Among 12 crystals of space group Fm-3m that contain iodine, we seek a crystal whose band gap equals 0.522 eV to within 0.100 eV. Candidates are calculated one after the other with PBE, using GPAW.

The following table lists the candidates together with their volume per atom, taken from earlier calculations.

| candidate | volume per atom (Å³) |
|---|---|
| Rb3ScI6 | 51.52 |
| Li2AlInI6 | 42.86 |
| K2PtI6 | 41.15 |
| Na2YAuI6 | 43.43 |
| Cs2ScInI6 | 48.74 |
| Na2PtI6 | 39.32 |
| Rb2PtI6 | 42.78 |
| Rb2InAuI6 | 42.44 |
| Cs2PtI6 | 45.38 |
| Li2GaInI6 | 42.16 |
| Cs2LiLaI6 | 46.84 |
| Cs2TeI6 | 49.04 |

Within crystals of space group Fm-3m that contain iodine, those with a larger volume per atom have in earlier results mostly shown a larger band gap. The next candidate is chosen with this in mind. The search begins with Cs2LiLaI6. Its band gap is 3.007 eV. This is too high, so a crystal with a smaller volume per atom is taken next: K2PtI6, with a volume per atom of 41.15 Å³. It gives 0.365 eV. Joining the two most recent results by a straight line indicates a volume per atom of about 41.49 Å³. Among those left, Li2GaInI6 (42.16 Å³) lies nearest and gives 0.000 eV. Against the expected tendency, Li2GaInI6 lies further from the target than the previous candidate. The volume per atom is thus not the only factor, and the search goes on. Since the value is too low, the search moves to a larger volume per atom and takes Na2YAuI6 (43.43 Å³), which yields 1.184 eV. A linear estimate from the last two results puts the target near a volume per atom of 42.72 Å³. The closest remaining candidate is Rb2PtI6, with 42.78 Å³, which yields 0.469 eV. With this result the search among the crystals is complete, after five runs.